The question is which of 10 crystals that contain magnesium has a band gap of 6.57 eV, within 0.20 eV. I calculate the band gap for one candidate at a time with r2SCAN in GPAW. The crystal structures were relaxed beforehand with PBEsol.

The table lists the known mean atomic mass of each candidate.

| candidate | structure | mean atomic mass (u) |
|---|---|---|
| MgMn3S4 | P-4m2 | 39.67 |
| MgHgSe2 | R3m | 95.71 |
| MgTi2GeO6 | R3 | 28.87 |
| La2MgPb | P6_3/mmc | 127.33 |
| Mg3ZnS4 | Cmmm | 33.32 |
| Mg3Te2Se | Immm | 67.85 |
| MgZn2CdO4 | I-42m | 41.43 |
| K2MgZnF6 | Fm-3m | 28.19 |
| MgCuPdSn | F-43m | 78.25 |
| Mg4HfSiO8 | F-43m | 30.84 |

Earlier results for crystals that contain magnesium show that those with a higher mean atomic mass mostly have a smaller band gap. I use this to guide the choice of the next candidate.

1. Run 1: La2MgPb, with a band gap of 0.00 eV.
2. With the result below the target, I go to a lower mean atomic mass and calculate MgTi2GeO6 (28.87 u). It gives 1.73 eV.
3. The value is below the target. I move to K2MgZnF6, whose mean atomic mass is lower (28.19 u), and obtain 6.48 eV.

This crystal is the one I was looking for, so the search ends here.